**Search among crystals of four elements for a given bulk modulus**

Target: a bulk modulus of 58.2 GPa, within 4.0 GPa, among 9 crystals of four elements. Each candidate is calculated in turn with GFN1-xTB in tblite. The volume per atom of each candidate is known from earlier calculations:

```
candidate         volume per atom (Å³)
Si4GeSnC2 (P3m1)                17.324
Al4As2PN (R3m)                  19.278
GaIn4AsP4 (Imm2)                25.758
Co6NiPtSi8 (R3)                 12.108
Al4GaAsP4 (I-4)                 21.603
ZrSi4GeN8 (P1)                  11.189
AlGa2BiP4 (Pm)                  22.922
ZrSi4GeN8 (C2/m)                 9.640
TaW2MoS8 (Pmm2)                 16.977
```

Among crystals of four elements, a larger volume per atom has mostly gone with a lower bulk modulus in earlier results. The search uses this as a guide.

First, Si4GeSnC2 is calculated: 97.7 GPa. Since the value exceeds the target, Al4GaAsP4 follows, with a larger volume per atom (21.603 Å³) and a result of 69.5 GPa. By a straight line through the two latest results, the target lies near a volume per atom of 23.318 Å³. AlGa2BiP4, at 22.922 Å³, is nearest and gives 57.0 GPa. This lies within tolerance, so this crystal is the one sought.